Using rSCAN calculations in VASP, one crystal at a time, we look among 9 crystals that contain arsenic for a band gap of 0.970 eV, within 0.060 eV.

The formation energy of every candidate is already known from earlier calculations, and the values are collected in the following table.

```json
[
  {"candidate": "Al5As2P3 (I-4m2)", "formation energy (eV/atom)": -0.7094},
  {"candidate": "KSr2AsI2 (P-6m2)", "formation energy (eV/atom)": -1.6478},
  {"candidate": "AlBSbAs (P3m1)", "formation energy (eV/atom)": 0.2910},
  {"candidate": "Al3Sb2As (I-4m2)", "formation energy (eV/atom)": -0.3644},
  {"candidate": "Tl3AsO3 (R3m)", "formation energy (eV/atom)": -0.9565},
  {"candidate": "In2AsP (P-4m2)", "formation energy (eV/atom)": -0.3705},
  {"candidate": "Tl3AsSe3 (R3m)", "formation energy (eV/atom)": -0.3790},
  {"candidate": "BaRu2As2 (I4/mmm)", "formation energy (eV/atom)": -0.8045},
  {"candidate": "Tl3AsS3 (R3m)", "formation energy (eV/atom)": -0.3990}
]
```

Earlier results for crystals that contain arsenic show that formation energy and band gap mostly move in opposite directions, so that a higher formation energy tends to go with a smaller value of band gap. We use this to guide the choice among the candidates. First we calculate Al5As2P3 and obtain a band gap of 1.756 eV. Since the result is too high, we choose In2AsP, whose formation energy of -0.3705 eV/atom is higher. The calculation gives 0.500 eV. Joining the last two results by a straight line, we expect the target near a formation energy of -0.4973 eV/atom. The closest remaining candidate is Tl3AsS3, at -0.3990 eV/atom, which yields 1.319 eV. We are above the target and therefore move to a higher formation energy. For Tl3AsSe3, at -0.3790 eV/atom, we find 0.983 eV. We have therefore found the crystal we were looking for, after four runs in total.